### Screening crystals of space group P6_3/mmc by density

The search covers 8 crystals of space group P6_3/mmc and seeks a density of 9.51 g/cm³, within 0.60 g/cm³, using BLYP+D4 in VASP for one candidate after another. Below, the table shows the mean atomic mass of each candidate, available beforehand.

| candidate | mean atomic mass (u) |
|---|---|
| BN | 12.4 |
| MoTe2 | 117.0 |
| Re | 186.2 |
| Ge | 72.6 |
| Re2C | 128.1 |
| Co | 58.9 |
| C | 12.0 |
| MoSe2 | 84.6 |

The search relies on a trend from earlier results for crystals of space group P6_3/mmc: where the mean atomic mass is higher, the density is mostly higher as well.

1. The search starts with C, whose density comes out at 3.51 g/cm³.
2. That is too low, so the next candidate has a higher mean atomic mass: Co, with a mean atomic mass of 58.9 u. It gives 9.12 g/cm³.

The search ends with Co, which gives 9.12 g/cm³ and so meets the target of 9.51 g/cm³. It took two runs.